# Finding the share of S replaced by Se that gives Bi2Sb2Te3S3 (Cm) a target lattice parameter c

The aim is to find the share of S replaced by Se at which Bi2Sb2Te3S3 (Cm) has a lattice parameter c of 19.275 Å (tolerance 0.020 Å). Calculations were run with PBE+D3(BJ) in VASP 6.6.1. The available settings are limited to 0, 16.7, 50, 83.3 and 100 %.

A first calculation at 83.3 % returns 19.529 Å.

Too high so far. To establish the direction, a second point is taken at 16.7 %, which yields 19.274 Å.

The value is accepted, being within the tolerance, and the search ends.